At which biaxial strain in the (001) plane does the density of InAs (zinc blende) reach 5.595 g/cm³, within 0.004 g/cm³? I answer this with GFN1-xTB calculations in tblite. I can only run the calculations at -2.4, -1.6, -0.8 and 0 %, so the answer must be picked from these settings.

My first run, at -0.8 %, gives 5.621 g/cm³. The current result is too high. I use the fact that stretching a crystal usually lowers its density to choose the side, and run 0 %. The result is 5.595 g/cm³. Close enough: the search finishes here, after two runs in total.